We asked at which strain along [11-20] under uniaxial stress the mean nearest-neighbour distance of Sc2VN3 (P-3m1) reaches 2.109 Å, to within 0.001 Å, and answered this with LDA calculations in VASP 6.6.1. The setting can take only the values 0, +1.2, +2.4 and +3.6 %, and no other values were available for the calculations.

Starting at 0 %, we obtain 2.126 Å.

Because the first run was made at an extreme setting and its value came out too high, the search can move in one direction only. With +2.4 %, the result is 2.115 Å.

Fitting a straight line to the last two points gives an estimate of about +3.7 %. The next run is at the nearest available setting, +3.6 %, and gives 2.109 Å.

This value is close enough to the target of 2.109 Å, and no further runs are needed.